Calculations with r2SCAN in VASP 6.6.1 were used to find which of 12 films that contain nickel has a density of states near the Fermi level of 0.38 states/eV per atom, within 0.03 states/eV per atom. We calculated one candidate at a time.

Previous calculations give the mean nearest-neighbour distance of all candidates. They are summarised in the table that follows.

```
candidate      crystal structure    film  mean nearest-neighbour distance (Å)
YNi2B2C(100)              I4/mmm   3.5 Å                                1.798
KNi2Se2(101)              I4/mmm   3.7 Å                                2.464
CoNiB2(001)               P2_1/m  10.7 Å                                1.918
BeNi(110)              CsCl type   9.1 Å                                2.221
CoNiSi2(010)              Pmc2_1  11.5 Å                                2.235
Ni3Ge(111)            Cu3Au type   6.1 Å                                2.465
NiSi2P3(100)                Imm2   5.2 Å                                2.202
NiRu(110)                 P4/mmm   5.4 Å                                2.517
Ni2Cu5(100)                 C2/m  12.4 Å                                2.459
Mg4Ni3(001)                 C2/m  10.7 Å                                2.462
NiSi(100)                   Pmmn   7.4 Å                                2.293
ZrAlNi(10-10)              P-62m  17.8 Å                                2.548
```

The search is guided by a trend seen in earlier results for films that contain nickel. In these, a larger mean nearest-neighbour distance is mostly accompanied by a higher density of states near the Fermi level.

NiSi(100) was calculated first and gave a density of states near the Fermi level of 0.46 states/eV per atom. Since the value was above the target, we chose a crystal with a smaller mean nearest-neighbour distance. The choice was CoNiSi2(010), at 2.235 Å, which gave 0.43 states/eV per atom. From the last two results, a linear estimate puts the target at a mean nearest-neighbour distance of roughly 2.138 Å. Among those left, NiSi2P3(100) is nearest with 2.202 Å. It yielded 0.37 states/eV per atom. It is therefore the crystal that was looked for. The search required three runs.